Here the task is to pick, out of 13 crystals of three elements, one whose mean nearest-neighbour distance is 2.00 Å, within 0.04 Å. Each candidate is run separately with WC in SIESTA. Already known for every crystal is the mean atomic mass, given in the table below.

| candidate | mean atomic mass (u) |
|---|---|
| InAu2Pd (I-4m2) | 153.8 |
| MgZn5O6 (P-3m1) | 37.3 |
| YTlTe2 (R-3m) | 137.1 |
| CuHg2Bi (Heusler) | 168.4 |
| Zr3HfSe8 (P1) | 90.3 |
| BaNaSi4 (P2/m) | 45.4 |
| Rb2Cu3S4 (Fmmm) | 54.4 |
| CoAuSn8 (C222) | 120.6 |
| Na6BiP (P-6m2) | 47.2 |
| LiNbO3 (R-3c) | 29.6 |
| MgCdTe2 (P3m1) | 98.0 |
| TiPtSi (Pnma) | 90.3 |
| YInN2 (R3m) | 57.9 |

Earlier results for crystals of three elements show that those with a higher mean atomic mass mostly have a larger mean nearest-neighbour distance, which helps guide the choice.

For YTlTe2, the first candidate, the calculation gives 3.15 Å. Too high. Moving to a lower mean atomic mass, the next candidate is LiNbO3 at 29.6 u, giving 1.99 Å. It falls within the tolerance, so the crystal has been found.